Uniaxial stress of MoN (WC type) versus strain along [1-100] under uniaxial stress: search for a target value

For MoN (WC type), the strain along [1-100] under uniaxial stress giving a uniaxial stress of 9.641 GPa (within 1.000 GPa) is determined by PBE calculations in Quantum ESPRESSO 7.5. Results can be obtained for -2, -1, +1 and +2 %, but not for intermediate or other settings.

We start at −2 % and obtain −10.902 GPa. The result so far is too low. The search continues on the side indicated by the fact that more stretching needs more tensile stress, with −1 % giving −5.357 GPa. A straight line through the last two runs reaches the target at about +1.7 %. The nearest available setting, +2 %, gives 9.868 GPa. With 9.868 GPa at +2 %, the search ends after three runs.